Band gap of HfSe2 (CdI2 type) as a function of strain along [11-20] under uniaxial stress

Calculations with rev-vdW-DF2 in CP2K are used to find the strain along [11-20] under uniaxial stress at which the band gap of HfSe2 (CdI2 type) comes to 0.498 eV, allowing a deviation of 0.008 eV. It should be understood that results can be obtained solely at -1.5, -1, -0.5 and 0 %.

The search begins at -1 %, where the value obtained is 0.387 eV.

As the result is too low and its dependence on the setting is not yet known, a second run is carried out at 0 %. The value obtained is 0.494 eV. The result is thus close enough to the target, and the search is complete after two runs.